We have 10 crystals of space group Cm and want the one with a band gap of 0.454 eV, allowing 0.060 eV. The band gap is calculated with r2SCAN in VASP 6.6.1 for one candidate at a time.

Earlier calculations give the formation energy of each candidate, listed in the table below.

\begin{tabular}{lr}
\hline
candidate & formation energy (eV/atom) \\
\hline
Ni7PtSi8 & -0.498 \\
Hf2Sn2S5O3 & -1.592 \\
MnH4BrClO2 & -1.213 \\
Ga3SbAs2P2 & -0.179 \\
AlGa3PN3 & -0.615 \\
WMoP3N & -0.312 \\
AlIn4As4P & -0.432 \\
Ge3Sb2Te3S3 & -0.081 \\
HfW2MoSi5 & -0.214 \\
MgZnCd3Te5 & -0.656 \\
\hline
\end{tabular}

Earlier results tell us something useful here: among crystals of space group Cm, the band gap is mostly smaller when the formation energy is higher. The choice of candidates follows this trend.

Our first run is for MgZnCd3Te5, which gives 1.546 eV.

That is too high, so the next candidate should have a higher formation energy: Ge3Sb2Te3S3, with −0.081 eV/atom. It gives 0.437 eV.

We are within the tolerance now, so the search stops here with this crystal after two runs.